The question addressed here is at which biaxial strain in the (001) plane the in-plane stress of NiCu2Sn (Amm2) reaches 3.14 GPa, within 0.30 GPa, and it is answered by PET-OMat-S calculations in UPET. Calculations are available only at -2, -1, +1 and +2 %, so the answer can be given only in terms of these settings.

The first run, at +1 %, gives 1.77 GPa. The present value is too low. Given that more stretching needs more tensile stress, the appropriate step is towards +2 %, and the run at that setting returned 3.28 GPa. No further calculation is required, as this result already lies within the tolerance.